We are looking for a crystal among 13 crystals that contain tellurium whose band gap is 0.601 eV to within 0.100 eV. The band gap is calculated for one candidate after another, using G0W0@PBE in VASP 6.6.1. Keep in mind that a different method, PBEsol, was used to relax the crystal structures before these calculations were done.

The table below gives the known mean atomic mass of each candidate.

\begin{tabular}{lr}
\hline
candidate & mean atomic mass (u) \\
\hline
TiFeTe (half-Heusler) & 77 \\
Li8Te3S (Pm-3m) & 39 \\
HgTe (P3\_221) & 164 \\
Ba2TeS (P4/mmm) & 109 \\
HgTe (P3\_121) & 164 \\
SrLi3GaTe4 (P-43m) & 77 \\
ZrTeO4 (Cmmm) & 47 \\
Zn2TeS (P-4m2) & 73 \\
BeTe (wurtzite) & 68 \\
Mg3TeSeS (P3m1) & 52 \\
ZnTe (zinc blende) & 96 \\
Cd4Te2SeS (P3m1) & 102 \\
Ge4TeSeS2 (Pm) & 70 \\
\hline
\end{tabular}

Earlier results for crystals that contain tellurium show that those with a higher mean atomic mass mostly have a smaller band gap. We used this to guide our choice of candidates.

We start with Li8Te3S. Its band gap is 3.588 eV. We need to bring the value down, so the next crystal should have a higher mean atomic mass. We pick HgTe (P3_221) (164 u) and get 0.643 eV. This crystal is therefore the one we set out to find, with 0.601 eV as the target, and no further candidates needed checking.